Goal: find the share of Sn replaced by Ge at which Si5Sn3 (Pm) has a density of 3.57 g/cm³, within 0.04 g/cm³. We use GFN1-xTB calculations in tblite. The data set covers 0, 33.3, 66.7 and 100 % and no other settings.

First run: at 100 %, 3.25 g/cm³.

At the end setting of the first run, the value was too low. So the search can only move one way. 66.7 % comes next, with a result of 3.56 g/cm³.

The result is within the tolerance, so no further run is needed.